Here the question is which of 9 crystals of space group P2_1/m reaches a minimum direct gap of 3.5 eV, within 0.1 eV. The candidates are calculated with rev-vdW-DF2 in Quantum ESPRESSO 7.5, one at a time. Earlier calculations already give the volume per atom of each candidate, as listed in the table below.

\begin{tabular}{lr}
\hline
candidate & volume per atom (Å³) \\
\hline
HfS3 & 20.42 \\
H6C6Br3N & 13.80 \\
Sn2SeS3 & 24.02 \\
BiSbTe3 & 33.88 \\
TlGeF3 & 19.73 \\
Mo2Te3Se & 24.48 \\
Ge4Te2SeS & 24.62 \\
HfS2 & 19.78 \\
Ge4TeSe3 & 24.73 \\
\hline
\end{tabular}

In earlier results for crystals of space group P2_1/m, the volume per atom and the minimum direct gap have mostly moved in opposite directions, so that a larger volume per atom usually means a smaller minimum direct gap. We follow this pattern when choosing the next candidate.

We begin with Ge4Te2SeS. Its minimum direct gap comes out as 0.5 eV. That is too low, so the next candidate should have a smaller volume per atom: H6C6Br3N, at 13.80 Å³. It gives 3.4 eV. That is close enough to 3.5 eV, and the search ends with this crystal.